# Selecting from crystals of space group P-31m by Young's modulus

Using r2SCAN in VASP, we calculate the Young's modulus of 9 crystals of space group P-31m one at a time until one reaches 128.65 GPa, within 4.00 GPa. From earlier calculations, the volume per atom of each candidate is already known, and the values are listed below.

```
candidate  volume per atom (Å³)
PbAs2O6                    12.7
CdAs2O6                    11.1
SrPd2O6                    13.9
PbSb2O6                    14.7
CaAs2O6                    11.5
SrNi2O6                    12.2
SrAs2O6                    12.5
SrPt2O6                    14.2
Ta2N                       13.3
```

Among crystals of space group P-31m, a larger volume per atom has mostly gone together with a lower Young's modulus in earlier results. This trend, which we apply only within crystals of space group P-31m, guides our choice.

For the first candidate, SrAs2O6, the calculation gives 170.75 GPa. Since the result is above the target, we turn to a crystal with a larger volume per atom, namely Ta2N (13.3 Å³). It gives 403.93 GPa. With Ta2N, the value moved away from the target instead of towards it, which shows that the volume per atom is not the only factor. We continue the search. Since the result is above the target, we turn to a crystal with a larger volume per atom, namely PbSb2O6 (14.7 Å³). It gives 126.44 GPa. This is the crystal we were looking for, so the search ends here after three runs.